At which biaxial strain in the (0001) plane does the band gap of TiCd2GeO6 (R3) reach 2.07 eV, within 0.01 eV? PBE calculations in VASP 6.6.1 are used to find out. Runs are available only at -2, -1, 0, +1 and +2 %.

We begin at -1 % and obtain 2.25 eV. Above target. A second point at 0 % is needed to see the direction and gives 2.21 eV.

Moving on in the same direction to +1 % gives 2.15 eV. The last two results, joined by a straight line, point to about +2.3 %. We run the nearest available setting, +2 %, and obtain 2.07 eV. The result matches the target of 2.07 eV within the tolerance, so the search stops after four runs.